## Tuning the energy above the undeformed crystal of TiO2 (anatase) by shear strain ε_xz

This search looks for the shear strain ε_xz giving TiO2 (anatase) an energy above the undeformed crystal of 0.8 meV/atom, with a tolerance of 0.1 meV/atom. Each run is a PBEsol calculation in the unnamed plane-wave code. The set-up allows +0.33, +0.67, +1, +1.33, +1.67 and +2 % only, so any answer has to come from one of these.

A first calculation at +1.67 % comes out at 1.8 meV/atom. Because the energy rises as the crystal is deformed further, and the current value is too high, +0.67 % is the setting to try next. It gives 0.3 meV/atom. Between +0.67 % and +1.67 % the value passes the target, so +1.33 % is tried next. Result: 1.2 meV/atom. The target lies between the results at +0.67 % and +1.33 %, so the next run is at +1 %, between the two. It gives 0.7 meV/atom. That is near enough to 0.8 meV/atom. Search finished after four runs.